**Band gap as a selection criterion for crystals that contain gallium**

Problem: from 10 crystals that contain gallium, find a crystal with a band gap of 3.05 eV (tolerance 0.10 eV). The band gap is computed with rSCAN in GPAW for one candidate at a time. The structures used here come from an earlier relaxation with r2SCAN.

The mean atomic mass of each candidate is already known and listed below.

| candidate | structure | mean atomic mass (u) |
|---|---|---|
| Sc3Al3Ga2N8 | Cmm2 | 29.21 |
| ScAlGa2O6 | R3 | 30.74 |
| NaGaO2 | P6_3/mmc | 31.18 |
| GaAgTe2 | I-42d | 108.20 |
| SrGaGeH | P3m1 | 57.75 |
| Ga2AsN | Pmn2_1 | 57.09 |
| GaIn3As4 | Pm-3m | 89.23 |
| Ga2AsN | P-4m2 | 57.09 |
| AlGa3SbAsP2 | Cm | 61.85 |
| Ga2B2SbAsN2 | Pm | 48.22 |

For crystals that contain gallium, earlier results suggest that a higher mean atomic mass usually comes with a smaller band gap, so the choice follows that trend.

First, NaGaO2 is calculated, with a band gap of 1.75 eV. Since the value falls short of the target, we turn to a crystal with a lower mean atomic mass, Sc3Al3Ga2N8 (29.21 u). Its result is 3.09 eV. Its result lies within the tolerance, so this is the crystal that was looked for.